The question addressed here is what biaxial strain in the (001) plane gives Ga3AlAs4 (P-43m) a minimum direct gap of 1.05 eV, within 0.02 eV. It is answered by a sequence of r2SCAN calculations in VASP. Calculations are available only at the following settings: -1.2, 0, +1.2 and +2.4 %.

At +2.4 %, the initial calculation yields 0.88 eV. At the extreme setting used first, the value was too low. This leaves only the settings on one side to be tried. The run at 0 % gives 1.25 eV.

A linear estimate based on the last two results places the target near +1.3 %. The closest setting that can be used is +1.2 %, and it yields 1.06 eV. The deviation from the target is within the tolerance, and the search stops here.